## Sr2TaGaO6 (Fm-3m): density as controlled by biaxial strain in the (110) plane

Target: a density of 6.72 g/cm³ ± 0.01 g/cm³ for Sr2TaGaO6 (Fm-3m). The setting varied is biaxial strain in the (110) plane, and each run is a PET-OMat-S calculation in UPET 0.3.1. The available settings are limited to 0, +1, +2 and +3 %.

At 0 %, the starting point, the result is 6.81 g/cm³.

It is known that stretching a crystal usually lowers its density. As the value at this point was too high, +1 % was chosen next and returned 6.73 g/cm³.

The result falls within the tolerance, which completes the search.